### Search over strain along [010] under uniaxial stress for a chosen volume per atom of NiRu5Si3Ge3 (Imm2)

The question for this entry: at which strain along [010] under uniaxial stress does the volume per atom of NiRu5Si3Ge3 (Imm2) reach 12.925 Å³, within 0.005 Å³? We answer it with PBEsol calculations in SIESTA. Only 0, +0.8, +1.6 and +2.4 % are available as settings for a run.

Our first setting is +1.6 %. It gives 12.990 Å³. The value so far is too high. Since stretching a crystal usually gives it more volume, the next setting to try is 0 %, which gives 12.928 Å³. That meets the target of 12.925 Å³ within the tolerance, so no further runs are needed.